Which of 12 films with (110) faces that contain silver has a work function of 4.18 eV, within 0.04 eV? The work function is calculated with PBEsol in VASP, one candidate at a time.

Values of the mean nearest-neighbour distance from earlier calculations are collected below for all candidates.

```
candidate,crystal structure,film,mean nearest-neighbour distance (Å)
TiAg2Au(110),P4/mmm,7.1 Å,2.770
GdAg(110),CsCl type,7.7 Å,3.059
Co2Ag(110),I4/mmm,5.7 Å,2.409
Zn2AgAu(110),Heusler,6.6 Å,2.689
Al3Cu2Ag(110),P2/m,7.1 Å,2.454
PrScZnAg(110),P4mm,4.7 Å,2.765
TiAg(110),P4/nmm,6.1 Å,2.767
CoCuAg2(110),P4mm,5.8 Å,2.504
MgAg(110),CsCl type,11.6 Å,2.813
MgAgSb(110),half-Heusler,11.4 Å,2.752
LiCdAg2(110),Heusler,9.1 Å,2.771
AgSe(110),zinc blende,6.2 Å,2.494
```

For films with (110) faces that contain silver, earlier results indicate that the work function is mostly smaller where the mean nearest-neighbour distance is larger, which informs the choice of candidate. For the first candidate, CoCuAg2(110), the result is 4.48 eV. Since the result is too high, Zn2AgAu(110) is chosen for its larger mean nearest-neighbour distance (2.689 Å). It gives 4.73 eV. Zn2AgAu(110) moved the result away from the target. Mean nearest-neighbour distance is evidently not the only factor, and the search continues. Since the result is too high, MgAg(110) is chosen for its larger mean nearest-neighbour distance (2.813 Å). It gives 4.17 eV. This matches the target of 4.18 eV within the tolerance, and after three runs the crystal sought has been found.